## Matching a required ionisation energy among films with (110) faces

Among 10 films with (110) faces, which one reaches an ionisation energy of 7.66 eV within 0.10 eV? revPBE calculations in SIESTA test one candidate at a time. The crystal structures were relaxed with PBEsol beforehand. The table gives the band gap of the candidates, known from earlier calculations.

| candidate | crystal structure | film | band gap (eV) |
|---|---|---|---|
| GaP(110) | zinc blende | 7.7 Å | 1.277 |
| ScN(110) | – | 10 Å, Sc at the surface | 0.433 |
| HfSiO4(110) | I4_1/amd | 9.3 Å | 4.608 |
| InSb(110) | zinc blende | 13.8 Å | 0.705 |
| ScInN2(110) | P4/mmm | 9.1 Å | 0.216 |
| InAs(110) | zinc blende | 8.6 Å | 1.083 |
| CdGeP2(110) | I-42d | 4.0 Å | 1.294 |
| Lu2Si2O7(110) | C2/m | 10.6 Å | 4.410 |
| BN(110) | – | 8 Å, B at the surface | 2.477 |
| Sc4InN5(110) | C2/m | 12.1 Å | 0.974 |

The search is guided by a trend seen in earlier results for films with (110) faces: where the band gap is larger, the ionisation energy is mostly higher as well.

Starting with BN(110), the result is 6.45 eV.

The result is too low. A crystal with a larger band gap follows, Lu2Si2O7(110) at 4.410 eV, and gives 6.35 eV.

The result for Lu2Si2O7(110) moved away from the target, against the rule of thumb, so the band gap is not all that counts. To raise the result, a crystal with a larger band gap is taken: HfSiO4(110) (4.608 eV). Its result is 7.63 eV.

At 7.63 eV, HfSiO4(110) reaches the target of 7.66 eV, after three runs.